## Biaxial strain in the (010) plane and the volume per atom of LaNbO4 (C2/c)

I wanted to know at which biaxial strain in the (010) plane the volume per atom of LaNbO4 (C2/c) reaches 13.49 Å³, within 0.01 Å³. I answered this with calculations using PBEsol in Quantum ESPRESSO 7.5. Only the settings -1, -0.5, 0, +0.5 and +1 % are open to calculation here.

A first calculation at 0 % gives 13.59 Å³. The current value is too high. From physics, stretching a crystal usually gives it more volume. The next setting is therefore −0.5 %, and there the value is 13.52 Å³. Since the step went the right way but stopped short, I continued to −1 %, which gives 13.45 Å³. I stopped without a setting that matches. The target, 13.49 Å³, falls between the results at −1 % and −0.5 %, which are adjacent, and neither is close enough. The nearest result belongs to −0.5 % and is 13.52 Å³. Joining the two results by a straight line, I estimate that 13.49 Å³ would be reached at about −0.71 %.